### The share of S replaced by Se at which Hf3P2S3 (P-62m) reaches a target mean nearest-neighbour distance

The question here is which share of S replaced by Se gives Hf3P2S3 (P-62m) a mean nearest-neighbour distance of 2.5646 Å, to within 0.0008 Å. Calculations with PET-OMat-S, run in UPET 0.3.1, are used to answer it. Calculations are available only at the following settings: 0, 33.3, 66.7 and 100 %.

A first calculation at 33.3 % returns 2.5665 Å. The result exceeds the target. With only one run the direction is unclear, so 66.7 % is tried as a second point and gives 2.5856 Å. The last step went the wrong way, so the next run is at 0 %, on the other side. It gives 2.5645 Å. The result lies close enough to the target of 2.5646 Å, and the search stops after three runs. An exact value of 2.5646 Å would, by interpolation, lie at about 1.7 %.